Finding the pressure that gives TiH2 (I4/mmm) its target shear modulus

This memo tracks a search: for TiH2 (I4/mmm), what pressure brings the shear modulus to 21.34 GPa within 0.80 GPa? Each run uses PET-OMAD-S in UPET. The settings available for runs are 0, 3, 6, 9 and 12 GPa, and only those.

Our first run is at 0 GPa. It comes out at 18.02 GPa.

The starting run used an end-of-range setting, and the result undershot. Only one side is left to try, so 6 GPa comes next, with a result of 24.48 GPa.

From the last two runs, a linear estimate lands at about 3.1 GPa. The closest setting we can use is 3 GPa. Result: 21.71 GPa.

The search ends here, since this is within the tolerance. Total: three runs.